# Screening crystals that contain oxygen by minimum direct gap

This entry identifies which of 8 crystals that contain oxygen has a minimum direct gap of 1.120 eV, within 0.080 eV. It calculates the minimum direct gap for one candidate at a time with PBEsol in the unnamed plane-wave code.

Earlier calculations give the formation energy of each candidate, as the following table lists.

\begin{tabular}{lr}
\hline
candidate & formation energy (eV/atom) \\
\hline
SrTi2SnO6 (P4/mmm) & -2.7681 \\
ScAlO3 (R3c) & -3.3232 \\
Ba2CaSn3O9 (P-3m1) & -2.2517 \\
MgTaNbO6 (P-42\_1m) & -2.8447 \\
Zn3CdO4 (Cm) & -1.3254 \\
Ba4CdO5 (I4/m) & -2.2422 \\
LaAl2BiO6 (I-42m) & -2.7717 \\
GaIn2Cu3O6 (C2/m) & -1.2156 \\
\hline
\end{tabular}

In earlier results for crystals that contain oxygen, the minimum direct gap is mostly smaller when the formation energy is higher. The candidates are chosen with this in mind.

MgTaNbO6 comes first and gives 2.483 eV.

Too high. A candidate with a higher formation energy follows, namely Ba4CdO5 at -2.2422 eV/atom, and yields 2.113 eV.

The result exceeds the target. The search moves to a higher formation energy and takes Zn3CdO4 (-1.3254 eV/atom), which gives 0.275 eV.

After three runs, the search stops with no crystal found. The results and the guiding rule give the wanted crystal a formation energy between -2.2422 eV/atom and -1.3254 eV/atom, yet none of the untried candidates lies there. Zn3CdO4 comes closest, with 0.275 eV.